The task is to find, among 14 crystals of space group P4/mmm, a crystal whose density is 6.072 g/cm³, to within 0.200 g/cm³. Each candidate is calculated in turn with SevenNet-l3i5 in SevenNet 0.13.0. Each candidate's mean atomic mass is known in advance. The values are as follows.

```
candidate,mean atomic mass (u)
LuTaGe2O6,60
KScNb2O6,37
Ca2NiCuO6,30
Ba2TiMoO6,51
Al2CoAg,55
CrW3O12,50
Sr2HfPbO6,66
La2FeCoO6,49
WMoO6,47
LaTa2AgO7,66
NbSnPb2O6,72
MnCdTe2,106
NiPd,83
ZrGeO4,38
```

Among crystals of space group P4/mmm, earlier results show a general pattern: where the mean atomic mass is higher, the density is mostly higher as well. This helps guide the search.

The search starts with LuTaGe2O6, which gives 7.245 g/cm³. This is above the target. A lower mean atomic mass should help. WMoO6 has a mean atomic mass of 47 u, and its result is 5.444 g/cm³. Joining the last two results with a straight line points to a mean atomic mass near 52 u. The closest remaining candidate is Ba2TiMoO6, at 51 u, which yields 6.202 g/cm³. With this result the search ends: this crystal is the one that was looked for.